**Finding the biaxial strain in the (110) plane at which Ba2NbFeO6 (P4/mmm) has the desired density**

This search concerns Ba2NbFeO6 (P4/mmm): which biaxial strain in the (110) plane brings its density to 6.815 g/cm³, within 0.010 g/cm³? Each run is a calculation with AM05 in SIESTA. Runs can be carried out at the following settings only: -3, -2, -1 and 0 %.

A first run is made at 0 %. It gives 6.527 g/cm³. As stretching a crystal usually lowers its density, and the present result is too low, the setting -2 % lies on the appropriate side. Its run gives 6.718 g/cm³. From a straight line through the last two points, about -3.0 % is expected to meet the target. The nearest setting is -3 %, and it gives 6.815 g/cm³. The result lies within the tolerance of the target value, so the search is complete after three runs.